## Finding a target ionisation energy among films with (001) faces

This search looked among 13 films with (001) faces for one with an ionisation energy of 4.88 eV, within 0.09 eV. Candidates were calculated one after another using HSE06 in VASP 6.6.1. Before these calculations, all structures were relaxed with r2SCAN. Before the search, the band gap of each candidate was already known from earlier calculations:

```json
[
  {"candidate": "GeSn(001)", "crystal structure": "Pmma", "film": "6.2 Å, H-capped", "band gap (eV)": 1.38},
  {"candidate": "NaSb(001)", "crystal structure": "P2_1/c", "film": "16.4 Å", "band gap (eV)": 1.31},
  {"candidate": "GaInS3(001)", "crystal structure": "C2/m", "film": "14.0 Å", "band gap (eV)": 0.77},
  {"candidate": "CdSb(001)", "crystal structure": "Pbca", "film": "8.5 Å", "band gap (eV)": 1.35},
  {"candidate": "PbSe(001)", "crystal structure": "rock salt", "film": "9.4 Å", "band gap (eV)": 1.30},
  {"candidate": "YWN3(001)", "crystal structure": "C2/c", "film": "11.6 Å", "band gap (eV)": 2.63},
  {"candidate": "CaC2(001)", "crystal structure": "I4/mmm", "film": "15.8 Å", "band gap (eV)": 2.88},
  {"candidate": "Cu2S(001)", "crystal structure": "P4_32_12", "film": "10.4 Å", "band gap (eV)": 2.18},
  {"candidate": "Y2HfO5(001)", "crystal structure": "Cmcm", "film": "16.1 Å", "band gap (eV)": 4.21},
  {"candidate": "SiSn(001)", "crystal structure": "Pmma", "film": "6.1 Å, H-capped", "band gap (eV)": 1.78},
  {"candidate": "Ta2CoO6(001)", "crystal structure": "P4_2/mnm", "film": "9.0 Å", "band gap (eV)": 3.51},
  {"candidate": "Rb2CuBr2Cl2(001)", "crystal structure": "Cmce", "film": "10.7 Å", "band gap (eV)": 2.22},
  {"candidate": "GaAs(001)", "crystal structure": "Pa-3", "film": "6.9 Å", "band gap (eV)": 1.96}
]
```

Among films with (001) faces, a larger band gap mostly went with a higher ionisation energy in earlier results, and the search made use of this.

The first candidate was YWN3(001), with an ionisation energy of 6.23 eV.

To bring the value down, a smaller band gap was needed. CdSb(001), with a band gap of 1.35 eV, came next and gave 4.94 eV.

This crystal met the target of 4.88 eV and was therefore the one sought.